To determine at which biaxial strain in the (100) plane the in-plane stress of ZrP2S6 (Fdd2) comes to 0.942 GPa (within 0.090 GPa), we performed a series of PBEsol calculations with VASP. Runs can be carried out only at -2.4, -1.2, +1.2 and +2.4 %, with no intermediate settings.

At +1.2 %, the initial run returns 0.448 GPa.

So far the value is too low. It is known that more stretching needs more tensile stress, and the search therefore continues with +2.4 %, for which we obtain 0.907 GPa. With this result inside the tolerance, the search stops, having taken two runs in total.